Finding the pressure at which Nb2VN3 (Immm) reaches a given density

For Nb2VN3 (Immm), the pressure was sought at which the density equalled 7.51 g/cm³ to within 0.01 g/cm³. The runs used PET-OMat-S in UPET. Only the settings 0, 1.5, 3 and 4.5 GPa were available for the runs.

A first calculation was made at 1.5 GPa. The result was 7.48 g/cm³. The current value was too low, and pressure raises the density. Accordingly, 3 GPa was chosen as the next setting. Its run gave 7.52 g/cm³.

The target was reached at 3 GPa, with 7.52 g/cm³, after two runs. By interpolation, 7.51 g/cm³ exactly would lie at about 2.62 GPa.